### Biaxial strain in the (0001) plane needed to reach a target band gap in Al3AsP2 (P3m1)

Using PBE+D3(BJ) in PySCF, we determine at which biaxial strain in the (0001) plane the band gap of Al3AsP2 (P3m1) comes to 1.10 eV, within 0.01 eV. All structures were first relaxed with PBEsol. Only then were the listed properties calculated, with a different method. The runs were limited to -2.4, -1.6, -0.8 and 0 %, and any answer has to be chosen from among these settings.

A first calculation at 0 % yields 1.39 eV. The search began at one boundary of the settings, where the value proved too high. Moving to the only side left, it tries −1.6 % and finds 1.21 eV. Drawing a straight line through the last two points gives about −2.58 % for the target. The nearest setting we can use is −2.4 %. It gives 1.10 eV. That result is close enough to the target of 1.10 eV, and no further runs are needed.